### Finding the biaxial strain in the (001) plane that gives Ge5Te2Se2S (Cm) the volume per atom we want

The question here is at which biaxial strain in the (001) plane the volume per atom of Ge5Te2Se2S (Cm) reaches 22.192 Å³, within 0.040 Å³. We'll answer it with PBEsol calculations in GPAW. The runs are limited to -4.5, -3, -1.5 and 0 %, with nothing in between.

At 0 %, the result is 22.967 Å³. We know that stretching a crystal usually gives it more volume. With the current value too high, the sensible next step is -3 %, and that gives 22.496 Å³.

If you draw a straight line through the last two points, it reaches the target near -4.9 %. So we go to -4.5 %, the closest available, and get 22.189 Å³. That's within the tolerance of the target, so we can stop here.